We look for the share of Bi replaced by Sb at which PdPt3Bi8 (R-3) has a density of states near the Fermi level of 0.26 states/eV per atom, within 0.01 states/eV per atom, using PBE calculations in SIESTA. Calculations are available only at the following settings: 0, 12.5, 62.5, 87.5 and 100 %.

At 87.5 %, the result is 0.30 states/eV per atom. The value is above the target, but the direction is not yet known, so we try 62.5 %. This gives 0.34 states/eV per atom. Reversing direction, the run at 100 % gives 0.26 states/eV per atom. That falls within the tolerance, which ends the search. It took three runs in total.